We calculate the mean nearest-neighbour distance of Al2In4As3N3 (P3m1) with r2SCAN in VASP at several values of the pressure until it equals 2.198 Å within 0.002 Å. The available settings are 0, 1.5, 3 and 6 GPa, and no others.

Start at 0 GPa, which gives 2.218 Å. Because pressure usually brings the atoms closer together, a value that is too high calls for 1.5 GPa. Result: 2.208 Å. Drawing a straight line through the last two results gives roughly 3.0 GPa. The closest setting, 3 GPa, yields 2.199 Å. This meets the target: 3 GPa gives 2.199 Å, after three runs.